We are looking among 13 crystals of three elements for one with a minimum direct gap of 4.3 eV, give or take 0.2 eV. Each candidate is calculated separately with PBEsol+D3(BJ) in GPAW. The crystal structures were relaxed beforehand with PBE+D3(BJ), a different method from the one used here.

This table gives the known mean atomic mass for every candidate.

```
candidate  structure  mean atomic mass (u)
Sb2Te2Se         R3m                 115.5
Li4I3Cl         P3m1                  55.5
SbBrO           Pnma                  72.6
Bi2SeS2           Pm                 112.2
LiHO          P4/nmm                   8.0
LiIO4         I4_1/a                  33.0
Al3Se2S           Cm                  45.2
Sn3SeS5         P3m1                  66.2
AgIO4          I-42m                  49.8
MgGeBr6           R3                  72.0
InAgCl4         C2/m                  60.7
Bi2TeSe2        R-3m                 140.7
B2PN           P-6m2                  16.7
```

The choice follows a trend seen for crystals of three elements. Earlier results show that a higher mean atomic mass mostly comes with a smaller minimum direct gap.

1. First up is SbBrO, which gives 2.3 eV.
2. The result falls short, so we pick B2PN, whose mean atomic mass is lower at 16.7 u. We get 0.6 eV.
3. That run for B2PN moved away from the target. Mean atomic mass does not settle it by itself, and we carry on. Since that is too low, we choose LiHO, with a lower mean atomic mass of 8.0 u, and obtain 4.3 eV.

That matches the target 4.3 eV within the tolerance, so this is the crystal we wanted.